We look for a crystal with a transverse speed of sound of 5.97 km/s, within 0.10 km/s, among 13 crystals of space group Pm-3m. Candidates are calculated one at a time with PET-OMAD-S, using UPET 0.3.1. For each candidate, the mean nearest-neighbour distance has been calculated before. These values are collected in the table below.

```
candidate	mean nearest-neighbour distance (Å)
Mg4SeO3	2.326
Mg8GePb3	2.854
Sc4Sb3P	2.842
Lu3InP	2.739
Cs3RbF4	2.939
Ti3AlN4	2.093
Zr4P3N	2.546
Sc3GaGe	2.683
ScRh3B	2.202
Y4AsP3	2.821
HfTi3C4	2.196
Ca4TeSe3	2.993
NiIr3Si8	2.373
```

Since earlier results for crystals of space group Pm-3m mostly pair a larger mean nearest-neighbour distance with a lower transverse speed of sound, the mean nearest-neighbour distance of each candidate serves as a guide to its transverse speed of sound.

A first calculation for HfTi3C4 gives a transverse speed of sound of 4.48 km/s.

This is too low, so the next candidate has a smaller mean nearest-neighbour distance: Ti3AlN4, whose mean nearest-neighbour distance is 2.093 Å. It gives 5.92 km/s.

The result lies within the tolerance, which makes this the crystal the search set out to find.